Calculations with PBEsol in VASP 6.6.1 are used to determine the biaxial strain in the (001) plane at which the maximum atomic spin moment of Fe3Ni (C2/m) equals 2.170 μB, within a tolerance of 0.010 μB. The setup permits calculations at -1.6, -0.8, 0, +0.8 and +1.6 %, and no other values can be chosen.

The run at 0 % serves as a starting point and gives 2.274 μB.

This lies above the target. A second run at +0.8 % is needed to establish the direction, and it gives 2.350 μB.

From the last two runs, a linear estimate gives about -1.09 %. The next run is made at -0.8 %, the setting closest to it, with the result 2.217 μB.

According to a straight line through the last two points, the target lies at roughly -1.37 %. At -1.6 %, the nearest available setting, the value is 2.172 μB.

This agrees with the target of 2.170 μB within the tolerance, which concludes the search after four runs.